Among 14 crystals that contain barium, we searched for one with a minimum direct gap of 0.747 eV, within 0.100 eV, calculating one candidate at a time with the unnamed plane-wave code at the PBEsol level. Earlier calculations provide the formation energy for every candidate, as summarized below.

| candidate | formation energy (eV/atom) |
|---|---|
| BaCaSn2O6 (Pm) | -2.24 |
| BaLiP (P-62m) | -0.90 |
| BaMg3Nb2Al2O12 (I4mm) | -2.67 |
| Ba2GeO4 (Pnma) | -2.56 |
| Ba3ZrHf2O9 (P4/mmm) | -3.41 |
| BaCaZr2O6 (P4/mmm) | -3.28 |
| BaZrAl2O6 (P4/mmm) | -2.97 |
| BaTe3 (P-42_1m) | -0.92 |
| Ba2SiO4 (I4/mmm) | -2.80 |
| Cs2Ba2Br3Cl3 (Pmm2) | -2.23 |
| Ba2LiReO6 (Fm-3m) | -2.46 |
| Ba2TaInO6 (Fm-3m) | -2.77 |
| Ba2CdAs2 (Cmc2_1) | -0.97 |
| BaTiO3 (Amm2) | -3.23 |

Since earlier results for crystals that contain barium show that a higher formation energy mostly goes with a smaller minimum direct gap, the candidates are chosen with this in mind.

Calculated first, Ba2LiReO6 has a minimum direct gap of 2.017 eV. As the result is too high, Cs2Ba2Br3Cl3 was taken next because of its higher formation energy, -2.23 eV/atom, and it gives 4.205 eV. Contrary to the rule of thumb, the result for Cs2Ba2Br3Cl3 moved away from the target, which shows that the formation energy alone does not determine the outcome. Being too high, this led us to a candidate with a higher formation energy, namely BaLiP (-0.90 eV/atom), for which the calculation gives 0.706 eV. The search therefore ends with this crystal, which is the one that was sought.